Picking a crystal from germanium-doped crystals by its substitution energy

The task is to pick out, among 10 germanium-doped crystals, one with a substitution energy of 1.65 eV, within 0.08 eV. Each candidate is calculated in turn with PET-MAD-S 1.6 in UPET 0.3.1. The table below gathers the change in volume per atom of each candidate, taken from earlier calculations.

\begin{tabular}{lrrr}
\hline
candidate & crystal structure & defect & change in volume (\%) \\
\hline
Ga6AsP5 & P3m1 & Ge-doped, cell of 36 atoms & 0.85 \\
V2GaC & P6\_3/mmc & Ge-doped, cell of 32 atoms & 0.02 \\
TaC & rock salt & Ge-doped, cell of 54 atoms & 2.35 \\
AlGaBi2 & P-4m2 & Ge-doped, cell of 32 atoms & 0.45 \\
Ti6Al16Ir7 & Fm-3m & Ge-doped, cell of 29 atoms & -0.07 \\
ZnAl2 & Immm & Ge-doped, cell of 27 atoms & 0.54 \\
LaGa2PtIr & Cmme & Ge-doped, cell of 30 atoms & -0.23 \\
Ta6SnPb & Pm-3 & Ge-doped, cell of 32 atoms & -1.40 \\
In2SbAs & P4mm & Ge-doped, cell of 32 atoms & 0.08 \\
Al3SbAsP & Cm & Ge-doped, cell of 36 atoms & -1.21 \\
\hline
\end{tabular}

The choice is guided by a trend seen in earlier results for germanium-doped crystals: those with a larger change in volume per atom mostly have a higher substitution energy as well. For Ge-doped LaGa2PtIr, the first crystal tried, the result is -0.24 eV. That is too low, so the next candidate should have a larger change in volume per atom: Ge-doped Ga6AsP5, with 0.85 %. It gives 1.64 eV. This is within the tolerance of the target value, so this crystal is the answer.